In this exercise we ask at which strain along [010] under uniaxial stress the volume per atom of SiO2 (Cmce) reaches 17.524 Å³, within 0.010 Å³. We answer it with MACE-MPA-0+D3(BJ) calculations in MACE 0.3.16. Only the settings 0, +0.5, +1 and +1.5 % are open to us, so we work with these.

At 0 %, the first calculation gives 17.387 Å³.

The current value is too low, and stretching a crystal usually gives it more volume. Both together point to +1 % as the next setting. Running it gives 17.524 Å³.

That is close enough to the target of 17.524 Å³, and we can stop.